**Search over biaxial strain in the (001) plane for a target density in Ba2ZrHfP4 (P4mm)**

This entry tracks a search over biaxial strain in the (001) plane for Ba2ZrHfP4 (P4mm). The target is a density of 5.03 g/cm³ within 0.01 g/cm³, and each run uses PBEsol in VASP. Runs can be done at -1, 0, +1 and +2 % only.

First run at −1 %: 5.10 g/cm³. Result too high at this point. It is known that stretching a crystal usually lowers its density. Following that, +1 % was tried and gave 4.96 g/cm³.

The target should fall at about 0.0 %, going by a straight line through the last two runs. 0 % is the nearest available choice and gives 5.03 g/cm³. Close enough to 5.03 g/cm³. Done after three runs.

All runs described above are listed below in the order they were made.

| strain (%) | density (g/cm³) |
|---|---|
| −1 | 5.10 |
| 1 | 4.96 |
| 0 | 5.03 |